At which share of Sb replaced by Te does the lattice parameter b of Al3GaIn2Sb6 (Cm) reach 4.4909 Å, within 0.0030 Å? This question is answered by calculations with PBEsol in VASP. The setup permits calculations at 0, 5.56, 8.33 and 16.67 %, and no other values can be chosen.

We begin at 0 % and obtain 4.4391 Å.

An extreme setting was tried first. Its result falls short of the target, which leaves settings on one side only. Next: 5.56 %, with 4.4419 Å.

The last step went in the right direction but not far enough, so the next run is made further on, at 16.67 %. It gives 4.4924 Å.

The result falls within the tolerance, and the search stops after three runs.

The table below lists all runs described above, in the order in which they were carried out.

| share replaced (%) | b (Å) |
|---|---|
| 0 | 4.4391 |
| 5.56 | 4.4419 |
| 16.67 | 4.4924 |